The question was which of 8 crystals of the WC type had a formation energy of −1.157 eV/atom, within 0.050 eV/atom. We calculated the formation energy one candidate at a time, with PBE+D3(BJ) in VASP 6.6.1. Earlier calculations gave the mean nearest-neighbour distance of each candidate. The table lists them.

```
candidate	mean nearest-neighbour distance (Å)
SiC	2.0727
InN	2.3711
BiP	2.9088
LuTe	3.0201
BP	2.1577
GaN	2.1665
MoN	2.1724
CdS	2.7491
```

Among crystals of the WC type, a larger mean nearest-neighbour distance had mostly gone with a lower formation energy in earlier results. We used this to choose.

We started with GaN. It gave 0.345 eV/atom.

Above the target. A crystal with a larger mean nearest-neighbour distance was needed. We took BiP (2.9088 Å), which gave 0.228 eV/atom.

Too high. The next candidate needed a larger mean nearest-neighbour distance. LuTe had 3.0201 Å and gave −1.173 eV/atom.

This was the crystal we were looking for. The search stopped.